## Finding the pressure that gives Pb6TeSe2S3 (P4/mmm) a target lattice parameter c

Using PBEsol in GPAW 26.7.0, we looked for the pressure at which the lattice parameter c of Pb6TeSe2S3 (P4/mmm) equals 18.122 Å to within 0.010 Å. Because runs can only be done at 0, 0.5, 1 and 2 GPa, the question has to be settled at one of these settings.

Starting from 0 GPa, the result is 18.177 Å.

Our current value is too high. Physics points the way here: pressure usually shortens the lattice parameters. Following that, we moved to 1 GPa and obtained 18.070 Å.

From a straight line through the previous two points, the target should lie at roughly 0.51 GPa. Running at the nearest setting, 0.5 GPa, gives 18.122 Å.

That is close enough to the target of 18.122 Å, and no further runs are needed.